**Finding the strain along [100] under uniaxial stress that gives Mg2SiO4 (Pnma) a chosen volume per atom**

The question here is at which strain along [100] under uniaxial stress the volume per atom of Mg2SiO4 (Pnma) comes within 0.007 Å³ of 10.674 Å³. I answered it with rigid-ion Morse calculations in LAMMPS. My runs can be set up at -0.75, 0, +0.75 and +1.5 % and nowhere else.

At 0 %, the first run gives 10.585 Å³. The current value is too low. From physics, stretching a crystal usually gives it more volume. The next setting is therefore +1.5 %, and there the value is 10.673 Å³. The result meets the target of 10.674 Å³ within the tolerance, so the search ends after two runs.